This search determines the strain along [1-100] under uniaxial stress that gives AsI3 (R-3) a uniaxial stress of 0.17 GPa within 0.04 GPa. Each run is an r2SCAN+D3(BJ) calculation in VASP. Only the following settings can be computed: -1.6, -0.8, +0.8 and +1.6 %.

At -1.6 %, the first calculation gives -0.41 GPa. So far the result is too low. It is known that more stretching needs more tensile stress. This points to -0.8 % as the next setting, and it gives -0.19 GPa. A linear estimate based on the last two runs gives roughly +0.51 %. The next run uses +0.8 %, nearest to that, and yields 0.17 GPa. The result lies close enough to the target of 0.17 GPa, so no further run is needed.